### Search over strain along [111] under uniaxial stress for the wanted volume per atom of ZnS (zinc blende)

For ZnS (zinc blende), we are looking for the strain along [111] under uniaxial stress that gives a volume per atom of 19.730 Å³ within 0.004 Å³. Each run is a Stillinger-Weber calculation in LAMMPS. For now, the set of settings we can run is limited to -1, -0.5, 0, +0.5 and +1 %.

The first run, at +0.5 %, gives 19.771 Å³.

Our current value is too high, and stretching a crystal usually gives it more volume. That tells us which side to search, so the next setting was -0.5 %, giving 19.730 Å³. That result falls inside the tolerance, which completes the search.